One at a time, candidates from 10 crystals that contain hafnium are calculated with PET-OMat-S in UPET until one shows a longitudinal speed of sound of 5.42 km/s, within 0.10 km/s. The candidates and their known mean atomic masses are as follows.

| candidate | structure | mean atomic mass (u) |
|---|---|---|
| HfTi2N | Cmmm | 72.06 |
| Hf3V2CN4 | R3m | 70.54 |
| Hf3V2CN4 | R-3m | 70.54 |
| HfAlAu | half-Heusler | 134.15 |
| HfNbGe2 | R-3m | 104.16 |
| HfTi2VN4 | P2/m | 47.65 |
| HfCoRuSi2 | Cmme | 78.93 |
| Hf2TaC3 | Immm | 95.66 |
| HfVN2 | P-3m1 | 64.36 |
| HfNb5B4 | P4/m | 68.63 |

For crystals that contain hafnium, previous results indicate that the longitudinal speed of sound is mostly lower where the mean atomic mass is higher. The search uses this to select candidates.

1. For HfNb5B4, the first candidate, the calculated longitudinal speed of sound is 7.03 km/s.
2. To bring the value down, a crystal with a higher mean atomic mass is needed. HfNbGe2, with 104.16 u, gives 4.50 km/s.
3. A straight line through the last two results suggests a mean atomic mass near 91.24 u. Hf2TaC3, at 95.66 u, is the nearest remaining candidate and yields 6.18 km/s.

After three runs, the search closes without a crystal of the required kind. The rule applied throughout, together with the values obtained, points to a mean atomic mass between 95.66 u and 104.16 u, yet no remaining candidate lies in that range. Of the computed crystals, Hf2TaC3 comes nearest, with 6.18 km/s.